Which share of Zn replaced by Cd gives MgZnSeS (P3m1) a density of 4.05 g/cm³, within 0.02 g/cm³? Each run is a PBEsol calculation in the unnamed code. Runs are limited to 0, 33.3, 66.7 and 100 %.

The first run, at 66.7 %, gives 3.96 g/cm³. Below target. To find the direction, a second run at 0 %: 3.70 g/cm³. On a straight line through the last two runs, the target falls at about 90 %. The run at 100 %, closest to that, gives 4.06 g/cm³. That is near enough to 4.05 g/cm³, so the search ends after three runs.